### Determination of the biaxial strain in the (100) plane that gives NiPtSiGe (Pm) a specified in-plane stress

For NiPtSiGe (Pm), the biaxial strain in the (100) plane is sought at which the in-plane stress equals 1.52 GPa within a tolerance of 0.30 GPa. The in-plane stress is calculated with PET-OMat-S using UPET. Calculations are available only at -2, -1, +1 and +2 %.

Initially, a run is made at +2 %. It returns 2.96 GPa.
More stretching needs more tensile stress, as is known. As the value so far is too high, the search continues with −1 %, which produces −1.78 GPa.
A linear estimate from the last two runs places the target at about +1.1 %. The run is made at +1 %, the nearest available setting, and gives 1.59 GPa.
This satisfies the tolerance. The search therefore ends, having required three runs in total.

All runs are listed in the following table in the order of their execution.

| strain (%) | in-plane stress (GPa) |
|---|---|
| 2 | 2.96 |
| −1 | −1.78 |
| 1 | 1.59 |